The search looks among 14 crystals of space group P4/mmm that contain oxygen for one with an elastic constant C13 of 114 GPa, within 2 GPa. Each candidate is calculated in turn with LDA in VASP.

For each candidate, the mean nearest-neighbour distance was calculated earlier. These values appear below.

<table>
<tr><th>candidate</th><th>mean nearest-neighbour distance (Å)</th></tr>
<tr><td>Ca2ZrSnO6</td><td>2.1727</td></tr>
<tr><td>Sr2ZrPbO6</td><td>2.2247</td></tr>
<tr><td>NbAlPb2O6</td><td>2.0649</td></tr>
<tr><td>BaScO2F</td><td>2.2169</td></tr>
<tr><td>BaSn2PbO6</td><td>2.1978</td></tr>
<tr><td>Ba3ZrHf2O9</td><td>2.2308</td></tr>
<tr><td>InAgO</td><td>2.2519</td></tr>
<tr><td>Sr2TiMnO6</td><td>2.0391</td></tr>
<tr><td>ZrGe2SnO6</td><td>2.1670</td></tr>
<tr><td>Ba2ZrPbO6</td><td>2.2527</td></tr>
<tr><td>Ca2TaAlO6</td><td>2.0150</td></tr>
<tr><td>Ba2TaAlO6</td><td>2.1194</td></tr>
<tr><td>BaCaSn2O6</td><td>2.1745</td></tr>
<tr><td>SrNbTeO2</td><td>2.3733</td></tr>
</table>

Earlier results for crystals of space group P4/mmm that contain oxygen show that those with a larger mean nearest-neighbour distance mostly have a lower elastic constant C13. This trend guided the choice of candidates.

Ca2ZrSnO6 is calculated first. Its elastic constant C13 comes out as 82 GPa. This falls short of the target. Sr2TiMnO6 is chosen next, since its mean nearest-neighbour distance of 2.0391 Å is smaller. The result is 114 GPa. This crystal is therefore the one sought.